**Finding the strain along [11-20] under uniaxial stress that gives GaN (wurtzite) a chosen volume per atom**

The question here is which strain along [11-20] under uniaxial stress brings the volume per atom of GaN (wurtzite) to 11.26 Å³, with a tolerance of 0.01 Å³. The runs were done with LDA in SIESTA. Only the settings -1.2, 0, +1.2 and +2.4 % are available for runs.

The search begins with a run at +2.4 %, which gives 11.33 Å³. Because stretching a crystal usually gives it more volume, a value that is too high calls for 0 % next. This run gives 11.20 Å³. From the last two runs, a linear estimate places the target at about +1.1 %. At +1.2 %, the nearest available setting, we obtain 11.27 Å³. The result lies within the tolerance, and the search is done after three runs.